The aim here is to find the pressure that gives Zn2CdHgS4 (Cm) a band gap of 0.92 eV within 0.01 eV. All calculations were done with PBE+D3(BJ) in Quantum ESPRESSO. The structures used here are those obtained from an earlier relaxation with r2SCAN. Only 0, 1.5, 3 and 6 GPa can be used as settings.

The first run, at 6 GPa, gives 0.98 eV.

First run: an extreme setting, and the value is too high. There is nothing further out in that direction, so the search moves the other way. 1.5 GPa gives 0.88 eV.

A straight line through the last two runs reaches the target at about 3.3 GPa. The nearest available setting is 3 GPa, which gives 0.92 eV.

That is close enough to the target of 0.92 eV, and no further runs were needed.